**Searching crystals of the Cu3Au type for a given elastic constant C11**

Consider 13 crystals of the Cu3Au type. Using PBEsol in VASP, we calculate the elastic constant C11 candidate by candidate until one reaches 276 GPa within 10 GPa. The mean nearest-neighbour distance of every candidate is already known from earlier calculations, and the values are collected in the following table.

```
candidate,mean nearest-neighbour distance (Å)
Mg3Cd,3.1135
NbZn3,2.7421
ZrPd3,2.8063
Pt3Ru,2.7420
HfRh3,2.7497
HfAl3,2.8679
YIn3,3.2296
MgCd3,3.0756
Ni3Sn,2.6009
TaZn3,2.7367
VZn3,2.6626
VPt3,2.7353
MgAu3,2.8811
```

For crystals of the Cu3Au type, earlier results indicate that mean nearest-neighbour distance and elastic constant C11 mostly run against each other. A larger mean nearest-neighbour distance tends to mean a smaller value of elastic constant C11, and we let this steer the search.

We start with MgAu3, for which the calculation gives 161 GPa. That falls short, so we pick a candidate with a smaller mean nearest-neighbour distance, namely VZn3 (2.6626 Å), which yields 201 GPa. Since the result is too low, we choose Ni3Sn, whose mean nearest-neighbour distance of 2.6009 Å is smaller. The calculation gives 275 GPa. The result meets the condition, so this is the crystal sought, found after three runs.